This search looked for the strain along [0001] under uniaxial stress that brought the minimum direct gap of B2SbAs (R3m) to 1.48 eV, with a tolerance of 0.01 eV, using r2SCAN in VASP 6.6.1. Calculations could be carried out only at -3, -1.5, 0, +1.5 and +3 %.

At 0 %, the first run gave 1.56 eV.

Being too high, the first result alone did not indicate which way to move. A second run at -1.5 % gave 1.48 eV. With the result within the tolerance around the target of 1.48 eV, the search was complete after two runs.